For CaMgSi2O6 (C2/c), the biaxial strain in the (001) plane giving a band gap of 4.94 eV, to within 0.02 eV, was sought through a series of calculations with PBEsol in VASP 6.6.1. Only the settings -2, -1, 0, +1 and +2 % were open to calculation.

The first run, at −2 %, gave 5.20 eV.

The value from the first run was too high, and that run had already used a setting at the limit of the range. This left settings on one side only. The run with −1 % gave 5.13 eV.

The straight line through the two most recent results crossed the target near +1.7 %. At +2 %, the nearest available setting, the result was 4.84 eV.

A linear estimate from the last two runs gave about +1.0 %, and the calculation was therefore made at +1 %, the nearest setting, yielding 4.95 eV.

This met the tolerance, and the search stopped after four runs.

All runs were recorded in the table below, in the order in which they were carried out.

```
strain (%)  band gap (eV)
−2                   5.20
−1                   5.13
2                    4.84
1                    4.95
```